We want the strain along [11-20] under uniaxial stress at which SiSn3O8 (R-3) has a density of 6.712 g/cm³, with a tolerance of 0.005 g/cm³. Each run is a vdW-DF-cx calculation in SIESTA. The available settings are 0, +1, +2 and +3 %. Values between them cannot be run.

Run 1 is at 0 % and gives 6.774 g/cm³. The next run uses +2 % and gives 6.711 g/cm³. This choice follows from two facts: the value so far is too high, and stretching a crystal usually lowers its density. This meets the target: at +2 %, the result is 6.711 g/cm³. Exactly 6.712 g/cm³ would lie at about +1.97 %, by interpolation between the runs.